The aim here is to find the pressure at which GaBAs2 (R3m) has a lattice parameter a of 3.5840 Å, within 0.0080 Å. The calculations use PBE in GPAW. Runs exist for 0, 3, 6 and 12 GPa and for no other settings.

At 0 GPa, the first result is 3.7362 Å.

The value so far is too high. Since pressure usually shortens the lattice parameters, the next setting to try is 3 GPa, which gives 3.6901 Å.

A straight line through the last two runs reaches the target at about 9.9 GPa. The nearest available setting is 12 GPa, which gives 3.5813 Å.

That is within the tolerance, so the search stops here.

The table below lists every run from the text above, from first to last.

| pressure (GPa) | a (Å) |
|---|---|
| 0 | 3.7362 |
| 3 | 3.6901 |
| 12 | 3.5813 |